Among 11 crystals of space group R32, we search for one with a Young's modulus of 308.40 GPa within 10.00 GPa. Candidates are computed one by one using PBEsol in the unnamed plane-wave code. For each candidate, the volume per atom from earlier calculations is shown below.

| candidate | volume per atom (Å³) |
|---|---|
| TaW2N3 | 10.24 |
| AlFeO3 | 9.29 |
| GaFeO3 | 9.94 |
| Ta3P2C | 14.17 |
| Ti3Nb3Bi2 | 18.34 |
| Ba2SrPt3Sb3 | 28.03 |
| Ni5Sn | 11.76 |
| ScInO3 | 12.16 |
| InFeO3 | 11.45 |
| AlGaO3 | 9.13 |
| Cs12Br5Cl3O2 | 39.93 |

Among crystals of space group R32, a larger volume per atom has mostly gone with a lower Young's modulus in earlier results. The choice of candidates follows this trend.

1. First in line is InFeO3, with a Young's modulus of 165.68 GPa.
2. Since the value is too low, AlGaO3 is tried next, having a smaller volume per atom of 9.13 Å³. It yields 306.08 GPa.

This identifies the crystal sought, which concludes the search.